We search 9 single layers for an electron affinity of 3.1 eV, within 0.1 eV, calculating one candidate after another with revPBE+D3(BJ) as implemented in GPAW 26.7.0. Before these calculations, all structures were relaxed with PBE+D3(BJ). Earlier calculations give the band gap of each candidate, as listed below.

```
candidate  band gap (eV)
GaS                2.586
Bi2S3              1.186
Bi2Te3             1.160
CuAgI2             1.979
Mg2SnBr6           2.943
Ge2AsP             1.671
CaCdH4O4           3.407
MgPb3I8            2.847
InS                1.925
```

Earlier results for single layers show that those with a larger band gap mostly have a smaller electron affinity, which helps guide the choice here.

The search opens with InS, and its electron affinity is 4.4 eV. Since the result is above the target, the next candidate should have a larger band gap. We pick MgPb3I8 (2.847 eV), which gives 3.1 eV. This crystal fits the target of 3.1 eV, which ends the search.